Finding the pressure at which MnCd4Se5 (R3m) reaches a target lattice parameter c

At what pressure is the lattice parameter c of MnCd4Se5 (R3m) equal to 51.39 Å, within 0.06 Å? We answer with PBEsol runs in VASP 6.6.1. Only the settings 0, 1, 2 and 4 GPa can be used for runs.

Start at 0 GPa: the result is 52.08 Å. The value is too high. We know that pressure usually shortens the lattice parameters, so 1 GPa is the setting to try, and it yields 51.75 Å. A linear estimate gives about 2.1 GPa. The nearest setting that can be run is 2 GPa. It gives 51.43 Å. This is within the tolerance, and the search stops here, after three runs.